Target maximum zone-centre phonon frequency without LO shift: a search among crystals of three elements

Candidates: 12 crystals of three elements. Wanted: a maximum zone-centre phonon frequency without LO shift of 212.20 cm⁻¹, tolerance 20.00 cm⁻¹. The maximum zone-centre phonon frequency without LO shift is computed candidate by candidate with PBE in VASP 6.6.1. Earlier calculations give the mean nearest-neighbour distance for every candidate. These values are listed here.

```
candidate,structure,mean nearest-neighbour distance (Å)
ZnPbCl6,R-3,2.501
K4ZnP2,R-3m,2.852
CsNaSe,P4/nmm,3.246
LiAlO2,P6_3/mmc,1.808
GeSnO4,P-4m2,1.938
PbZrO3,cubic perovskite,2.267
Mg2ZnO3,P-6m2,2.029
Hf2SiGe,Pmmm,2.728
CaMgTe4,P2_1/c,2.887
Cs2TiCl6,Fm-3m,2.673
MgSiO3,R-3,1.829
Sc3GaN4,P-6m2,2.117
```

Among crystals of three elements, a larger mean nearest-neighbour distance mostly goes with a lower maximum zone-centre phonon frequency without LO shift. This is known from earlier results. The search uses it to pick candidates.

Starting candidate: LiAlO2, with 947.55 cm⁻¹.

Too high. So the next pick has a larger mean nearest-neighbour distance. CaMgTe4, with 2.887 Å, gives 206.70 cm⁻¹.

This is the crystal that was looked for. The search ends here.